Selecting from films with (11-20) faces that contain nitrogen on the basis of ionisation energy

Here 12 films with (11-20) faces that contain nitrogen are searched for an ionisation energy of 3.362 eV, within 0.100 eV, with one candidate at a time calculated by HSE06@PBE in GPAW 26.7.0. All structures had first been relaxed with PBEsol.

Earlier calculations provide the band gap for every candidate, as collected in the following table.

| candidate | crystal structure | film | band gap (eV) |
|---|---|---|---|
| NaSnN(11-20) | P6_3mc | 5.0 Å | 1.4 |
| MgSiN2(11-20) | P3m1 | 6.2 Å | 3.2 |
| AlB2N3(11-20) | P3m1 | 8.2 Å | 3.6 |
| Li3N(11-20) | P6/mmm | 12.6 Å | 1.6 |
| ZnSiN2(11-20) | R3m | 7.6 Å | 2.6 |
| GaInN2(11-20) | P3m1 | 6.7 Å | 1.8 |
| GaN(11-20) | R-3m | 9.4 Å | 1.4 |
| AlIn3N4(11-20) | P3m1 | 5.1 Å | 1.4 |
| Al3Ga5In2N10(11-20) | – | 8 Å, In at the surface | 2.5 |
| Ca2IN(11-20) | R-3m | 5.6 Å | 1.5 |
| AlBAsN(11-20) | R3m | 6.5 Å | 2.0 |
| B2PN(11-20) | P3m1 | 8.6 Å | 1.6 |

Earlier results for films with (11-20) faces that contain nitrogen show that those with a larger band gap mostly have a higher ionisation energy, which guides the choice among these candidates.

First comes GaInN2(11-20), with an ionisation energy of 6.169 eV. That is too high, so a crystal with a smaller band gap comes next: NaSnN(11-20), whose band gap is 1.4 eV. It gives 3.380 eV. The crystal thus meets the target within the tolerance, and the search ended.